Using PBE+D3(BJ) in GPAW 26.7.0, we go through 11 crystals that contain lead one at a time, looking for a band gap of 2.6 eV within 0.1 eV. The table lists the formation energy of each candidate, as known from earlier calculations.

| candidate | structure | formation energy (eV/atom) |
|---|---|---|
| Si4PbC7 | P-6 | 0.574 |
| Li2PbSbN | P4/mmm | -0.039 |
| KPb2 | cubic Laves | -0.161 |
| SnPbS4 | P3m1 | -0.330 |
| SiPbN2F2 | Cmmm | -0.777 |
| PbO | Pmn2_1 | -1.098 |
| GePbAs2 | Cm | 0.124 |
| CaPb3I8 | P-3m1 | -1.202 |
| K4PbTeC | R3m | 0.069 |
| LaPb3 | Cu3Au type | -0.503 |
| CdPbO2 | P4mm | -0.917 |

The choice is guided by earlier results for crystals that contain lead, in which those with a higher formation energy mostly have a smaller band gap.

The first candidate, CdPbO2, comes out at 1.5 eV. The value is too low. Going to a lower formation energy, the next candidate is CaPb3I8 at -1.202 eV/atom, giving 2.6 eV. That is within the tolerance, so the search is over.